Screening films with (11-20) faces for a given ionisation energy

Using HSE06@PBE in GPAW, we calculate the ionisation energy of 13 films with (11-20) faces one by one until a value of 5.94 eV, within 0.06 eV, is found. Structural relaxation had been carried out with r2SCAN before the present calculations. For each candidate, the band gap from earlier calculations is given below.

```
candidate         crystal structure    film  band gap (eV)
Mg4Se3S(11-20)                P-6m2   6.7 Å            3.2
ZnPbS2(11-20)                   R3m   3.9 Å            2.9
InAlN2(11-20)                   R3m   5.0 Å            1.5
AlP(11-20)                 wurtzite  15.4 Å            2.6
AlBPN(11-20)                   P3m1   6.3 Å            2.8
SrBi2O6(11-20)                P-31m   8.4 Å            2.3
AlInSbP(11-20)                 P3m1   8.5 Å            1.8
AlGaInAs3(11-20)               P3m1   8.3 Å            1.8
AlGaSbAs(11-20)                P3m1   8.4 Å            1.6
ZnHgS2(11-20)                   R3m   7.9 Å            2.3
MgSe(11-20)                wurtzite  10.5 Å            3.7
Al2GaAs2P(11-20)               P3m1   5.9 Å            1.1
MgHg2S3(11-20)                 P3m1   6.2 Å            2.3
```

Earlier results for films with (11-20) faces show that those with a larger band gap mostly have a higher ionisation energy. This guides the choice of candidates.

Mg4Se3S(11-20) is calculated first and gives an ionisation energy of 6.11 eV.

The value is too high. We therefore turn to ZnPbS2(11-20), whose band gap is smaller at 2.9 eV, and obtain 5.92 eV.

It is the crystal that was looked for, and the search ends here.